We search 9 lithium interstitials in crystals that contain sulfur for one with a defect formation energy of -0.548 eV (to within 0.060 eV), calculating candidates one by one with MACE-MPA-0 in MACE 0.3.16.

Earlier calculations give the maximum shift of a host atom of each candidate, listed below.

| candidate | crystal structure | defect | max. shift of a host atom (Å) |
|---|---|---|---|
| K2S | antifluorite | Li interstitial, cell of 25 atoms | 2.42 |
| Mg4TeSe2S | Cm | Li interstitial, cell of 33 atoms | 0.18 |
| AlInS3 | P6_3/mmc | Li interstitial, cell of 31 atoms | 0.14 |
| LiCrSeS | R3m | Li interstitial, cell of 29 atoms | 0.47 |
| MgS | rock salt | Li interstitial, cell of 33 atoms | 0.25 |
| LiAlS2 | P3m1 | Li interstitial, cell of 37 atoms | 0.14 |
| Cd5Te2SeS2 | R3m | Li interstitial, cell of 31 atoms | 0.20 |
| PbS | rock salt | Li interstitial, cell of 33 atoms | 0.29 |
| ZnS | wurtzite | Li interstitial, cell of 37 atoms | 0.12 |

Since earlier results for lithium interstitials in crystals that contain sulfur mostly pair a larger maximum shift of a host atom with a higher defect formation energy, we choose candidates accordingly. Our first calculation, for the Li interstitial in K2S, yields 0.645 eV. The value is above the target. The next candidate should have a smaller maximum shift of a host atom. The Li interstitial in PbS has 0.29 Å, and it gives -0.683 eV. Fitting a straight line to the last two results gives a maximum shift of a host atom near 0.51 Å. Running the Li interstitial in LiCrSeS, at 0.47 Å, yields -0.574 eV. With this result the crystal meets the target of -0.548 eV, and we stop after three runs.